Picking a crystal with a set volume per atom from crystals that contain strontium

To find a crystal among 13 crystals that contain strontium with a volume per atom of 26.757 Å³ (within 0.800 Å³), I calculated candidates one at a time using PET-OMAD-S in UPET.

The table lists the known mean atomic mass for each candidate.

| candidate | structure | mean atomic mass (u) |
|---|---|---|
| SrCa | Pmma | 64 |
| SrCaSi | Pnma | 52 |
| SrTiB4C4 | P4/m | 23 |
| Sr5As3H | P6_3/mcm | 74 |
| SrCd4S5 | R-3m | 70 |
| Sr3Ca3Zn2Au2 | Amm2 | 91 |
| Sr5Ge3H | I4/mcm | 73 |
| Sr3Ga3SiGe2H3 | R3 | 54 |
| SrZn4S5 | R-3m | 51 |
| BaSrPb6 | Fm-3m | 184 |
| Sr2LiReO6 | Fm-3m | 46 |
| SrBiNO2 | I4/mcm | 69 |
| Sr2N | R-3m | 63 |

For crystals that contain strontium, earlier results suggest that a higher mean atomic mass usually comes with a larger volume per atom, so the choice follows that trend.

For SrZn4S5, the first candidate, the calculation gives 17.655 Å³.

Since the result is below the target, I picked Sr3Ca3Zn2Au2, with a higher mean atomic mass of 91 u, and got 29.495 Å³.

A straight line through the last two results puts the target at a mean atomic mass of about 82 u. Of those left, Sr5As3H comes nearest (74 u), and it gives 26.508 Å³.

So Sr5As3H does it, giving 26.508 Å³, after three runs.